**Finding the biaxial strain in the (0001) plane at which HfTiS4 (P-3m1) reaches a given strain normal to the plane**

At what biaxial strain in the (0001) plane does the strain normal to the plane of HfTiS4 (P-3m1) reach 0.95 %, to within 0.10 %? We answer this with calculations using PET-OMat-S+D3(BJ) in UPET. In this exercise the calculations can be carried out only at the settings -2, -1, +1 and +2 %, so the answer must be chosen from among these values.

We begin at +1 % and obtain -0.44 %.

At this stage the value is too low. It is known that a crystal that is stretched in a plane usually gets thinner across it, and so the setting -1 % should bring the value closer to the target. The run gives 0.43 %.

A linear estimate from the last two points puts the target at roughly -2.2 %, so the next run is at -2 %, the nearest setting we can use. It yields 0.91 %.

That is close enough to 0.95 % to meet the tolerance, and the search is therefore finished.